The 13 candidates are crystals of space group C2/m that contain boron, and the aim is a formation energy of -0.3437 eV/atom within 0.0500 eV/atom. Calculations use PBEsol in Quantum ESPRESSO 7.5, one candidate per run. Known volume per atom of the candidates, from previous calculations:

| candidate | volume per atom (Å³) |
|---|---|
| Ti2Ta4NbVB8 | 11.4 |
| CrMoB8 | 7.9 |
| Ba2CaB2O6 | 13.6 |
| MnCrB8 | 7.2 |
| Mn4FeNiB4 | 8.5 |
| Zr6B5C | 14.1 |
| La4B2N5 | 14.6 |
| FeNiW4B4 | 10.1 |
| CrNiB8 | 7.5 |
| FeNiMo4B4 | 10.1 |
| CrFeB8 | 7.2 |
| Ta6WB7 | 11.7 |
| Mg2MnB6 | 8.7 |

The choice was guided by earlier results for crystals of space group C2/m that contain boron: where the volume per atom is larger, the formation energy is mostly lower.

Zr6B5C is calculated first. Its formation energy comes out as -0.5024 eV/atom.

Too low. Next comes Ba2CaB2O6, whose volume per atom is smaller (13.6 Å³). Result: -2.9407 eV/atom.

The result for Ba2CaB2O6 moved away from the target, against the rule of thumb. So the volume per atom is not all that counts. The search continues. To bring the result up, MnCrB8 is calculated next, with a smaller volume per atom of 7.2 Å³. It gives -0.3326 eV/atom.

The target of -0.3437 eV/atom is met by this crystal. The search is complete after three runs.